The mean nearest-neighbour distance of AlCu2BS4 (I-4) should come to 2.069 Å, within 0.001 Å. The question is which biaxial strain in the (001) plane achieves this. Runs with PBEsol in the unnamed code are used to find out. Only -0.8, 0, +0.8 and +1.6 % can be used. Other settings are not available for runs.

The opening run uses 0 %. It yields 2.061 Å. The value so far is too low. It is known that stretching a crystal usually moves its atoms apart. The next setting is therefore +1.6 %. It gives 2.069 Å. This lies within the tolerance. The search took two runs.